Strain along [010] under uniaxial stress needed for a target volume per atom in InAlSb2 (Cm)

The question is which strain along [010] under uniaxial stress brings the volume per atom of InAlSb2 (Cm) to 26.18 Å³, within 0.01 Å³. It is answered with MACE-MPA-0 in MACE. Values are available at -1, 0, +1 and +2 %. Other settings have no entries.

The search begins at 0 %, with a result of 26.25 Å³.

The current value is too high. The next setting is −1 %, because stretching a crystal usually gives it more volume. The result is 26.18 Å³. The target is met within the tolerance. The search ends after two runs.